Among 12 crystals that contain sulfur, one with a density of 4.52 g/cm³ (tolerance 0.10 g/cm³) is sought. The density is calculated candidate by candidate using r2SCAN in GPAW. Known values of mean atomic mass for the candidates are as follows.

| candidate | structure | mean atomic mass (u) |
|---|---|---|
| NaBS2 | Pmc2_1 | 24.48 |
| Mg3PbS4 | Pm-3m | 51.04 |
| TaTl3S4 | I-43m | 115.29 |
| CdHgTeS | Pmm2 | 118.16 |
| BaMoS4 | I4_1/a | 60.25 |
| TlBS3 | P2_1/c | 62.27 |
| MgZn2Se2S | P3m1 | 57.51 |
| ZnCdHg2S4 | P-42m | 88.40 |
| BeCd2SeS2 | P3m1 | 62.82 |
| ZrZnCu2Se3S | P1 | 69.08 |
| Cu2SnS3 | Cc | 57.00 |
| WS3 | ReO3 type | 70.00 |

In earlier results for crystals that contain sulfur, those with a higher mean atomic mass have mostly had a higher density. This trend, which holds for crystals that contain sulfur, is used to guide the choice.

Starting with NaBS2, the result is 1.89 g/cm³. As the result is too low, the search moves to a higher mean atomic mass, choosing WS3 (70.00 u). This gives 4.59 g/cm³. WS3 meets the target with 4.59 g/cm³, after two runs.